This search goes through 11 films with (001) faces until one reaches an ionisation energy of 7.140 eV within 0.100 eV. Calculations use r2SCAN in GPAW 26.7.0, one candidate at a time.

Earlier calculations give the following values of band gap for the candidates.

```
candidate     crystal structure    film  band gap (eV)
SiGeO4(001)             P-42_1m  16.7 Å           1.64
PbF2(001)                  Pnma  11.5 Å           4.84
KHgSe(001)                 C2/m   7.2 Å           1.23
ZrO2(001)              P4_2/mnm   8.1 Å           3.50
NbAlO4(001)                C2/m  18.5 Å           3.67
InI(001)                   Cmcm   9.3 Å           2.07
LiH(001)              rock salt   4.0 Å           2.78
MgInBr3(001)               Pnma   7.6 Å           3.50
Y2HfO5(001)                Cmcm  10.8 Å           3.66
YAsO4(001)               I4_1/a  11.1 Å           4.62
BaO2(001)                I4/mmm  13.7 Å           2.72
```

Previous results for films with (001) faces show band gap and ionisation energy rising together in most cases, with a larger band gap usually paired with a higher ionisation energy. This guides the selection.

1. The search begins with KHgSe(001), whose ionisation energy is 3.465 eV.
2. That is too low, so a crystal with a larger band gap comes next: YAsO4(001), with a band gap of 4.62 eV. It gives 7.690 eV.
3. Above the target, so the search turns to a smaller band gap. NbAlO4(001), at 3.67 eV, yields 7.170 eV.

The search therefore ends here, with this crystal as the one sought.